Using GPAW with HSE06@PBE, I looked for the thickness of a film with (11-20) faces at which the ionisation energy of AlGaIn2P4 (P3m1) came to 6.21 eV, allowing a deviation of 0.02 eV. Before these runs, the structures had already been relaxed with PBE. I was limited to runs at 4, 6.1, 8.1 and 10.1 Å, so no intermediate settings were tried.

My first run was at 6.1 Å. It gave 6.01 eV.

The value was below the target, but a single run gave no direction, so I tried 10.1 Å as well. That gave 5.80 eV.

That moved away from the target, so I went to the other side, to 4 Å, which gave 6.20 eV.

With that run inside the tolerance, the search was complete after three runs.